Calculations with PBEsol+DMFT, run in w2dynamics, are used to find the biaxial strain in the (100) plane at which MnN (I4/mmm) has a maximum lasting d-shell moment of 3.13 μB to within 0.02 μB. The crystal structures had been relaxed beforehand with PBEsol. The calculations assume a paramagnet at 600 K. The choice of setting is confined to -2, -1, 0, +1 and +2 %.

A first run at 0 % yields 3.27 μB. As the value is too high and the direction is not yet known, the next run is at -2 %. It yields 3.02 μB. Drawing a straight line through the last two results gives about -1.1 %, so the next run is at -1 %, the nearest setting. It gives 3.14 μB. This is within the tolerance, so the search ends.